Target: a mean nearest-neighbour distance of 2.1490 Å for ZrWMo4N6 (P3m1), within 0.0007 Å. To get there, the pressure is changed and each run is calculated in VASP 6.6.1 with PBEsol. Runs can be done only at 0, 2, 4 and 8 GPa.

Beginning with 0 GPa, the value comes out at 2.1630 Å.

So far the value is too high. Known from physics: pressure usually brings the atoms closer together. Next run uses 2 GPa and gives 2.1595 Å.

The last two runs, joined by a straight line, put the target near 8.0 GPa. Next is 8 GPa, the nearest available, with 2.1495 Å.

This meets the target of 2.1490 Å. Search ends.